## Finding the biaxial strain in the (001) plane that gives Al5Ni2Ru3 (P2/m) a chosen density

Using VASP 6.6.1 with r2SCAN, we search for the biaxial strain in the (001) plane at which Al5Ni2Ru3 (P2/m) reaches a density of 7.195 g/cm³, within 0.010 g/cm³. Calculations are available only at the following settings: -0.75, 0, +0.75 and +1.5 %.

A first run at 0 % yields 7.262 g/cm³. The value so far is too high. Since stretching a crystal usually lowers its density, the next setting should lie on the side this indicates, so we try +0.75 %. It gives 7.193 g/cm³.

This is within the tolerance of the target, so the search ends here. By interpolation between the runs, we can estimate that exactly 7.195 g/cm³ is reached at about +0.728 %.